The question for LiHO (P4/nmm) is which number of layers puts its minimum direct gap at 4.59 eV, allowing 0.01 eV either way. We find out with r2SCAN+D3(BJ) calculations in VASP. The settings available for the runs were 1, 2, 3 and 4 layers, and no others.

Starting with 1 layer, we get 4.70 eV. With the first run at an extreme setting and its value too high, every remaining setting lies on one side of it. Of these, we take 2 layers next, and it gives 4.65 eV.

The direction was right, the step too small. At 3 layers, further on, the result is 4.62 eV. That moved in the right direction, though not far enough. The next run is further on, at 4 layers, with 4.59 eV. With this result inside the tolerance, we can stop the search.